### Searching crystals that contain phosphorus for a crystal with a wanted band gap

This search covers 10 crystals that contain phosphorus and targets a band gap of 0.75 eV within 0.06 eV. The band gap is calculated for each candidate in turn, with PBEsol+D3(BJ) in VASP 6.6.1. All structures had been relaxed with r2SCAN before these calculations. Each candidate's mean atomic mass is already available, as shown below.

| candidate | mean atomic mass (u) |
|---|---|
| SiBPN4 (R3) | 18 |
| AlInP2 (I-42d) | 51 |
| Zn2SiGeP4 (I-4) | 44 |
| GaIn5BiP5 (Pmm2) | 84 |
| CuP2 (P2_1/c) | 42 |
| BaSrZnP2 (Cmc2_1) | 70 |
| Ga2InBi2P (P3m1) | 117 |
| BaSrCuP2 (Cmc2_1) | 70 |
| GaIn5SbP5 (Pmm2) | 77 |
| AlGaIn2AsP3 (Cm) | 62 |

We are guided by a trend from earlier results for crystals that contain phosphorus: a higher mean atomic mass mostly comes with a smaller band gap.

Starting with BaSrZnP2, we obtain a band gap of 0.58 eV. Since the value falls short, we try AlGaIn2AsP3, whose mean atomic mass is lower at 62 u. It gives 0.78 eV. This is the crystal we were after, which completes the search.